**Selecting from crystals that contain oxygen a crystal with a chosen volume per atom**

The task is to find which of 11 crystals that contain oxygen has a volume per atom of 28.298 Å³, within 0.400 Å³. The volume per atom is calculated with AM05 in VASP, one candidate at a time. For every candidate the mean atomic mass is already known, and the table below lists it.

| candidate | structure | mean atomic mass (u) |
|---|---|---|
| Cs2CuAuO2 | C2/m | 93.06 |
| BaSnO3 | cubic perovskite | 60.81 |
| Ca2TiSnO6 | P4/mmm | 34.27 |
| CO2 | P6_222 | 14.67 |
| Li2ZrO3 | C2/c | 25.52 |
| SrNbSeO2 | P4/mmm | 58.30 |
| Sc2CO | P-6m2 | 29.48 |
| VO2 | fluorite | 27.65 |
| SrHf2SnO6 | P4/mmm | 65.93 |
| Ba2TaBiO6 | Pmm2 | 76.06 |
| LaCuPO | P4/nmm | 62.36 |

In earlier results for crystals that contain oxygen, the crystals whose mean atomic mass is higher mostly have a volume per atom that is larger. This trend guides the choice.

1. For Sc2CO, the first candidate, the calculation gives a volume per atom of 13.787 Å³.
2. The result lies below the target. We therefore turn to a crystal with a higher mean atomic mass, namely Ba2TaBiO6 (76.06 u), and obtain 17.776 Å³.
3. This is too low, so the next candidate should have a higher mean atomic mass: Cs2CuAuO2, with a mean atomic mass of 93.06 u. It gives 28.567 Å³.

This crystal is therefore the one we were looking for.